The task: find the biaxial strain in the (001) plane that gives Ga2In4As3P3 (Cm) a band gap of 0.259 eV, within 0.001 eV. We use PBEsol in VASP 6.6.1. Only the settings -1.5, -1, -0.5 and 0 % are available for a run, and the search stays within them.

The search begins at -1.5 %, which gives 0.261 eV.
The search starts at the end of the available range, but the value there is too high. As a result, every remaining candidate lies on one side, and -1 % comes next. It yields 0.259 eV.
The search ends here, since the result matches 0.259 eV within the tolerance.